We search 9 crystals of space group C2/m for a Young's modulus of 89 GPa, within 2 GPa, using rev-vdW-DF2 calculations in CP2K 2026.2, one candidate after another.

Earlier calculations give the mean nearest-neighbour distance of each candidate, listed in the table below.

```
candidate  mean nearest-neighbour distance (Å)
PtReS4                                  2.3970
InSe                                    2.7184
PtMoS4                                  2.4199
CdPbS2                                  2.7468
GeSeS                                   2.5056
PtSnSe3S                                2.5331
PbSe                                    2.8653
TiSnSe4                                 2.6246
PtMoSe4                                 2.5572
```

Among crystals of space group C2/m, earlier results show that a larger mean nearest-neighbour distance mostly goes with a lower Young's modulus. We use this to choose the next candidate. As a first candidate, PtMoSe4 gives 66 GPa. Since the result is too low, we pick a crystal with a smaller mean nearest-neighbour distance, namely PtReS4 (2.3970 Å), and get 89 GPa. The search among the candidates therefore ends with this crystal, whose result lies within the tolerance.